The aim is a band gap of 0.97 eV for GaInAsP (Pm), with a tolerance of 0.01 eV. The required biaxial strain in the (100) plane is located by a series of HSE06@PBE calculations in GPAW. The crystal structures had previously been relaxed with PBEsol. The settings considered here are restricted to -1.2, 0, +1.2 and +2.4 %.

At 0 %, a value of 1.19 eV is obtained.
As the value lies above the target and one run alone does not indicate the trend, -1.2 % is tried next, giving 1.22 eV.
The last step went in the wrong direction, so +2.4 %, on the other side, is tried next. It gives 0.97 eV.
This lies within the tolerance, and the search was concluded after three runs.